### Progress on finding the volume per atom that gives GaN (rock salt) the wanted pressure

For GaN (rock salt) we set out to find the volume per atom at which its pressure reaches 1.6 GPa, within 0.2 GPa, by calculation with r2SCAN in VASP 6.6.1. The calculations could only be carried out at 5.165, 7.91, 8.681, 8.812, 8.893, 9.005, 9.093, 9.151, 9.346, 9.375, 9.405, 9.54, 9.561, 9.655, 9.937, 10.124 and 10.709 Å³, so the answer has to be read from these settings.

A first run at 9.937 Å³ yielded -11.6 GPa. Since a smaller volume means a higher pressure, and the value found so far was too low, the search shifted to 9.151 Å³, where the result was 7.7 GPa. Following a straight line through the previous two results, we expected to meet the target at about 9.399 Å³. The closest available setting, 9.405 Å³, gave 0.6 GPa.

A linear estimate from the latest two points places the target at roughly 9.369 Å³, and the run at the nearest setting, 9.375 Å³, returned 1.3 GPa. Since the results at 9.151 Å³ and 9.375 Å³ bracket the target, the next run was placed at 9.346 Å³, in between, and gave 2.1 GPa. The settings 9.346 Å³ and 9.375 Å³ are neighbours, and the target of 1.6 GPa lies between their results, yet both miss it by more than the tolerance allows. The closest result came from 9.375 Å³, at 1.3 GPa, and a linear interpolation suggests the target would be reached at about 9.364 Å³.